Calculations with PBEsol in VASP 6.6.1 tell us at which biaxial strain in the (010) plane the band gap of Sr2HfTiO6 (Amm2) equals 2.477 eV within 0.007 eV. Only the settings -2.4, -1.6, -0.8 and 0 % are available for a run, and the search stays within them.

We start at 0 % and obtain 2.619 eV. The search starts at the end of the available range, but the value there is too high. As a result, every remaining candidate lies on one side, and −0.8 % comes next. It yields 2.559 eV. The last two runs, joined by a straight line, point to about −1.89 %. At −1.6 %, the nearest available setting, we find 2.512 eV. A linear estimate from the last two runs puts the target near −2.20 %. We run the nearest available setting, −2.4 %, and obtain 2.477 eV. This lies within the tolerance, so the search stops after four runs.